**Matching a target elastic constant C13 within crystals that contain silicon**

Using SevenNet-0 in SevenNet, the elastic constant C13 was computed candidate by candidate to find, among 11 crystals that contain silicon, one at 142 GPa within 5 GPa.

For each candidate, the volume per atom had been obtained in earlier calculations. These values are shown below.

```
candidate,structure,volume per atom (Å³)
SiSn3,P-4m2,31.73
MgSiP2,I-42d,21.20
TaSi2C3,P3m1,11.66
ZrHfSiGeO8,I-4m2,11.60
NiRuSi4,R-3m,14.31
HfTaIn2Si2,P-3m1,19.02
CaNi4Si2Pb,P-6m2,16.38
Ti3Ir3Si2Ge,P-6,15.02
CoRuSiGe,P4mm,12.40
NbSiC,P4/nmm,12.26
ZrSi5Ge3C3,P3m1,16.35
```

Previous results on crystals that contain silicon showed the volume per atom and the elastic constant C13 mostly moving in opposite directions, those with a larger volume per atom having a lower elastic constant C13. This guided the search. The search started with CoRuSiGe and obtained 180 GPa. The result exceeded the target, so a candidate with a larger volume per atom was calculated next. For ZrSi5Ge3C3, with 16.35 Å³, the result was 109 GPa. From a straight line through the two latest results, the target was expected near a volume per atom of 14.51 Å³. We therefore calculated NiRuSi4, with 14.31 Å³, and obtained 139 GPa. This value fell within the tolerance, so the crystal was accepted and the search was concluded.